Tuning the work function of MoSiC2 (R3m) by thickness of a film with (11-20) faces

Calculations with r2SCAN in GPAW 26.7.0 are used to find a suitable thickness of a film with (11-20) faces for MoSiC2 (R3m). The target is a work function of 4.527 eV. The tolerance is 0.010 eV. Calculations are restricted to the settings 4.6, 6.2, 7.7 and 9.3 Å.

A first calculation is made at 7.7 Å. It returns 4.575 eV.

This value is too high. A single run does not show which direction lowers it. A second run is therefore made at 4.6 Å. It gives 4.737 eV.

The value moved further from the target. The setting is changed in the other direction, to 9.3 Å. There the value is 4.529 eV.

The result matches the target of 4.527 eV within the tolerance. No further runs are needed.